**The longitudinal speed of sound of crystals that contain aluminium: a targeted search**

The aim is to find, among 15 crystals that contain aluminium, a crystal whose longitudinal speed of sound is 7.0 km/s to within 0.2 km/s. Candidates were calculated one after another using MACE-MPA-0 in MACE. The volume per atom of each candidate is known from earlier calculations and is listed in the table below.

| candidate | structure | volume per atom (Å³) |
|---|---|---|
| AlIn4As3P2 | R3m | 27.037 |
| AlIn2As3 | Pm | 27.379 |
| AlCo2Rh | R-3m | 12.515 |
| Al8Cu3Ag | C222 | 15.676 |
| Al3Ga2InN6 | P31m | 11.816 |
| AlCoAg | P3m1 | 14.345 |
| Al2GaInO6 | R3 | 9.973 |
| LuSc3AlN5 | R3m | 11.267 |
| Y4AlN5 | R-3m | 13.496 |
| Zn4AlGaO7 | P6_3/mmc | 11.406 |
| Al5Ga3As7P | Cm | 23.131 |
| MnAlCoSi | F-43m | 11.177 |
| BaZrAl4Au4 | P4mm | 20.740 |
| LaTa2AlO8 | C2 | 13.549 |
| AlGa3In2Sb6 | P31m | 31.783 |

Among crystals that contain aluminium, a larger volume per atom has in earlier results mostly gone together with a lower longitudinal speed of sound, and the search makes use of this.

The value obtained for AlCoAg, the starting candidate, is 4.6 km/s. To raise the result, a candidate with a smaller volume per atom is needed. Al2GaInO6, at 9.973 Å³, gives 7.6 km/s. Linear estimate from the last two points: target at a volume per atom of about 10.847 Å³. Closest remaining candidate: MnAlCoSi, at 11.177 Å³. Result: 7.1 km/s. Since the value is within the tolerance, this crystal is identified as the one sought, and no further candidates need to be examined.